Target: effective hole mass of 1.05 mₑ, tolerance 0.06 mₑ, among 10 crystals of three elements. Effective hole mass is computed per candidate, using WC in Quantum ESPRESSO 7.5. Structures were relaxed beforehand with PBEsol. For each candidate, minimum direct gap is already known from earlier calculations:

| candidate | structure | minimum direct gap (eV) |
|---|---|---|
| Al5Sb3As2 | I-4m2 | 0.7 |
| BaPbCl6 | R-3m | 0.4 |
| GaBN2 | P3m1 | 3.3 |
| MgCd2Te3 | P3m1 | 1.0 |
| B3P2N | P3m1 | 1.0 |
| AlInAs2 | R3m | 0.4 |
| BaBrF | P4/nmm | 4.7 |
| Zr2Pb3O7 | I4/mmm | 2.0 |
| Tl3IBr2 | P-6m2 | 1.6 |
| YTaO4 | P2_1 | 3.3 |

Among crystals of three elements, earlier results link a larger minimum direct gap to a larger effective hole mass in most cases. The search uses this to pick the next candidate.

First candidate: MgCd2Te3. Effective hole mass: 0.24 mₑ. The result is below target, so GaBN2, with a larger minimum direct gap of 3.3 eV, is next. It gives 0.71 mₑ. This lies below the target. A crystal with a larger minimum direct gap is tried next: BaBrF, at 4.7 eV. The result is 1.06 mₑ. Target met. This crystal ends the search after three runs.